This search goes through 13 crystals of space group P6_3/mmc to find one with a band gap of 3.435 eV, within 0.200 eV. The band gap is calculated for one candidate at a time, using HSEsol in VASP 6.6.1. These calculations start from structures that had already been relaxed with PBEsol.

The table below gives the mean atomic mass of each candidate, which is known beforehand.

| candidate | mean atomic mass (u) |
|---|---|
| ZrBeSi | 42.77 |
| SrGaSn | 92.02 |
| Ba3SrNb2O9 | 55.29 |
| LiAuSe | 94.29 |
| CsNiCl3 | 59.59 |
| Na3Bi | 69.49 |
| Ba3CaNb2O9 | 52.12 |
| Li3Sb | 35.65 |
| C | 12.01 |
| Ba3Nb2PbO9 | 63.27 |
| Li2MgPb | 61.35 |
| AlCuO2 | 30.63 |
| CaAuSb | 119.60 |

For crystals of space group P6_3/mmc, earlier results suggest that the mean atomic mass and the band gap tend to move in opposite directions: a higher mean atomic mass mostly means a smaller band gap. That guides which candidate to try.

Our first calculation is for Na3Bi. The result is 0.218 eV.

To bring the value up, we choose a crystal with a lower mean atomic mass, namely AlCuO2 (30.63 u). The result is 3.505 eV.

This is close enough to the target of 3.435 eV, so the search ends with this crystal after two runs.